Finding the thickness of a film with (11-20) faces that gives NbN (WC type) a chosen mean nearest-neighbour distance

At which thickness of a film with (11-20) faces does the mean nearest-neighbour distance of NbN (WC type) reach 2.1122 Å, within 0.0004 Å? This section answers the question with PET-OMat-S calculations in UPET. Calculations are available at 4.4, 5.9, 7.4 and 8.9 Å and at no other settings.

As a starting point, we take 4.4 Å. The result is 2.1114 Å.

The first run was made at an extreme setting, and the result was below the target. This leaves settings on one side only. We therefore try 7.4 Å next and obtain 2.1495 Å.

The target is bracketed by the runs at 4.4 Å and 7.4 Å. A run at 5.9 Å, in between, gives 2.1124 Å.

This meets the tolerance, and the search finishes.